### Search for the share of V replaced by Nb that gives TaVN2 (P-6) a target lattice parameter a

The question is at which share of V replaced by Nb the lattice parameter a of TaVN2 (P-6) reaches 5.14 Å, within 0.01 Å. Calculations with PBE in GPAW answer it. Runs are possible only at the following settings: 0, 33.3, 66.7 and 100 %.

Run 1: 66.7 %. Result: 5.18 Å. This value is too high. One run does not show which way to go. A second run is therefore made at 0 %. It gives 5.09 Å. By a straight line through the last two points, the target lies near 37 %. 33.3 % is the nearest setting available. It yields 5.14 Å. The tolerance is met. The search concludes with three runs in total.